Calculations with PBEsol in Quantum ESPRESSO are used to find which of 10 crystals of space group P4/mmm that contain nitrogen has a density of 13.5 g/cm³. Candidates are taken one by one, and a deviation of up to 0.3 g/cm³ is accepted.

The table below gives the mean atomic mass of each candidate, known in advance.

| candidate | mean atomic mass (u) |
|---|---|
| Hf3TiN4 | 79.92 |
| ZrInN2 | 58.51 |
| HfVCN | 63.86 |
| TiVN2 | 31.71 |
| Hf2CN | 95.75 |
| TiNbN2 | 42.20 |
| HfNbN2 | 74.85 |
| RbN3 | 31.87 |
| HfTaN2 | 96.86 |
| ZrNbN2 | 53.04 |

Earlier results for crystals of space group P4/mmm that contain nitrogen show that those with a higher mean atomic mass mostly have a higher density. This guides the choice of the next candidate.

The first candidate is ZrNbN2. Its density comes out as 7.9 g/cm³. Since the value is too low, Hf2CN is chosen next for its higher mean atomic mass, 95.75 u. It gives 13.5 g/cm³. The result meets the target value 13.5 g/cm³. This crystal is the one sought, found after two runs.